Selecting from crystals that contain selenium by band gap

The aim is to find, among 8 crystals that contain selenium, one with a band gap of 0.16 eV (tolerance 0.02 eV). Candidates are calculated one by one using vdW-DF-cx in Quantum ESPRESSO 7.5. The calculations use structures previously relaxed with a different method, rVV10.

Known values of mean atomic mass for all candidates:

```json
[
  {"candidate": "W2Te3Se", "structure": "P-6m2", "mean atomic mass (u)": 138},
  {"candidate": "TaSe2", "structure": "CdI2 type", "mean atomic mass (u)": 113},
  {"candidate": "W2Te3Se", "structure": "P3m1", "mean atomic mass (u)": 138},
  {"candidate": "PtSe2", "structure": "CdI2 type", "mean atomic mass (u)": 118},
  {"candidate": "HfSe2", "structure": "CdI2 type", "mean atomic mass (u)": 112},
  {"candidate": "GeSe2", "structure": "CdI2 type", "mean atomic mass (u)": 77},
  {"candidate": "SnSe2", "structure": "CdI2 type", "mean atomic mass (u)": 92},
  {"candidate": "W2Te3Se", "structure": "P-3m1", "mean atomic mass (u)": 138}
]
```

Earlier work on crystals that contain selenium suggests that their mean atomic masses and band gaps mostly rise together, a higher mean atomic mass going with a larger band gap. That guided the selection here.

A first calculation for HfSe2 returns 0.44 eV.

The value is above the target, so SnSe2 is chosen for its lower mean atomic mass of 92 u. Its result is 0.17 eV.

That matches 0.16 eV closely enough, so the search stops after two runs.